We search 12 crystals that contain titanium for a mean nearest-neighbour distance of 2.7484 Å, within 0.0300 Å, calculating one candidate at a time with PBEsol in VASP.

The candidates and their known mean atomic masses are as follows.

| candidate | structure | mean atomic mass (u) |
|---|---|---|
| BaTi2PbO6 | R3m | 53.6 |
| Ti5W3C4 | R3m | 69.9 |
| TiAg4Se2S2 | P-42_1m | 77.9 |
| Ba2TiNbSe6 | P-3m1 | 88.9 |
| HfTiCN | I-4m2 | 63.1 |
| HfTi2VO8 | C2/m | 37.8 |
| TiAlCoNi | P4mm | 48.1 |
| TiWSn4 | Fdd2 | 117.8 |
| La3TiBi2O9 | Cmmm | 68.4 |
| HfTi4CN4 | R3m | 43.8 |
| TiCuO2 | R-3m | 35.9 |
| TiSi2SnO8 | P3m1 | 29.2 |

Previous work on crystals that contain titanium shows that their mean atomic masses and mean nearest-neighbour distances mostly increase together, which guides the selection. Starting with TiAlCoNi, we obtain a mean nearest-neighbour distance of 2.4875 Å. Too low. The next candidate should have a higher mean atomic mass, so we take La3TiBi2O9 (68.4 u). Its result is 2.1471 Å. The calculation for La3TiBi2O9 moved away from the target. The mean atomic mass is therefore not the only guide, but the search goes on. To raise the result, we choose TiWSn4, whose mean atomic mass of 117.8 u is higher. The calculation gives 2.8098 Å. The last value is too high. A lower mean atomic mass points to Ba2TiNbSe6, at 88.9 u, which gives 2.7548 Å. The search stops here, since this crystal meets the requirement. It took four runs.